We look for a crystal among 10 crystals of three elements whose mean nearest-neighbour distance is 2.273 Å, to within 0.020 Å. Candidates are calculated one by one with r2SCAN in VASP 6.6.1.

The table below gives the mean atomic mass of every candidate, which is known beforehand.

\begin{tabular}{lrr}
\hline
candidate & structure & mean atomic mass (u) \\
\hline
NbAlC2 & P6\_3mc & 36.0 \\
YNbN2 & P6\_3/mmc & 52.5 \\
Hf4Al3C6 & P6\_3/mmc & 66.7 \\
CoNiSi & P6\_3/mmc & 48.6 \\
MgMoN2 & P-6m2 & 37.1 \\
MgZrN2 & R-3m & 35.9 \\
Ga4Sb3As & P-43m & 89.9 \\
Na3TaS4 & I-43m & 47.3 \\
In4AsN3 & P-43m & 72.0 \\
Zn3Ag3Sn2 & Pmm2 & 94.6 \\
\hline
\end{tabular}

Earlier results for crystals of three elements show that those with a higher mean atomic mass mostly have a larger mean nearest-neighbour distance. This guides the choice of the next candidate. The search begins with Hf4Al3C6, and the result is 2.146 Å. The value lies below the target. The next candidate, In4AsN3, has a higher mean atomic mass of 72.0 u and yields 2.260 Å. This crystal is the one the search was for. It took two runs to find it.